Using PBEsol in the unnamed code, we look for the pressure that brings the lattice parameter c of NiSb (NiAs type) to 4.96 Å, within 0.01 Å. We're limited here, because the only settings available for a run are 0, 5, 10, 15 and 20 GPa.

Our opening run at 15 GPa yields 4.91 Å. What we have so far is too low. Physics helps here: pressure usually shortens the lattice parameters. Following that, the next setting is 10 GPa, and it gives 4.96 Å. This lands close enough to 4.96 Å, so we are done after two runs.